To find at which share of Ni replaced by Pd the lattice parameter c of Co2Ni3Si10 (Immm) comes to 19.2129 Å, within 0.0100 Å, we ran calculations with PET-OMat-S in UPET. The available settings are limited to 0, 33.3, 66.7 and 100 %, and no runs are possible between or beyond them.

The first run, at 100 %, gives 19.9790 Å. The starting setting sat at the edge of what is available, and the value it produced is too high. That leaves only settings on one side. Running 66.7 % next gives 19.2498 Å.

The value approached the target without reaching it, so the next run moves on to 33.3 %. It gives 19.2190 Å. With this result inside the tolerance, the search for 19.2129 Å is complete after three runs.